The target was a band gap of 2.70 eV, within 0.08 eV. The candidates were 10 crystals of space group P-4m2. I calculated one at a time, with PBEsol in FLEUR. The structures were relaxed with r2SCAN before these calculations.

These are the known mean atomic masses of the candidates:

```
candidate,mean atomic mass (u)
Zr2GaSb3,102.9
ZnSnP2,61.5
Mg2SeS,39.9
TlCuTe2,130.8
In2BiSb,140.1
ZnSnAs2,83.5
Pb2SeS,131.4
ZnSnSb2,106.9
MgCdS2,50.2
B2BiAs,76.4
```

Earlier results help here. For crystals of space group P-4m2, those with a higher mean atomic mass mostly show a smaller band gap. So the mean atomic mass guides the search. First up was Pb2SeS. The result was 0.36 eV. That falls short. A crystal with a lower mean atomic mass should help, so I ran Mg2SeS, whose mean atomic mass is 39.9 u. It gave 2.71 eV. This one fits, so I stopped here.